### ZnCdSn2O6 (R3): share of Sn replaced by Ge required for a target density

Aim: find the share of Sn replaced by Ge at which ZnCdSn2O6 (R3) has a density of 6.88 g/cm³, within 0.02 g/cm³. Calculations with PBEsol in VASP 6.6.1. Only the following settings are open for runs: 0, 25, 50, 75 and 100 %.

At 0 % the first run gives 6.96 g/cm³.
The starting setting was the end of the available range, and its value was too high. The search can move in one direction only. Next: 25 %, giving 6.87 g/cm³.
That meets the target 6.88 g/cm³ within tolerance. Search stopped after two runs.
Exactly 6.88 g/cm³ would lie at about 22.2 %, interpolated from the runs.